Setting the transverse strain of SnPb3S4 (Pmm2) through the strain along [010] under uniaxial stress

Which strain along [010] under uniaxial stress gives SnPb3S4 (Pmm2) a transverse strain of −0.366 %, within 0.080 %? Runs with rev-vdW-DF2 in VASP settle the question. Calculations are available only at the following settings: -2.4, -1.2, +1.2 and +2.4 %.

The run at +2.4 % comes first and gives −0.798 %. The value so far is too low. Since a crystal that is stretched in one direction usually shrinks across it, the next run uses −1.2 %, which gives 0.354 %. By a linear estimate, the target lies at about +1.0 %. The next run uses the nearest available setting, +1.2 %, and gives −0.348 %. The target of −0.366 % is thus met within the tolerance, and the search stops here.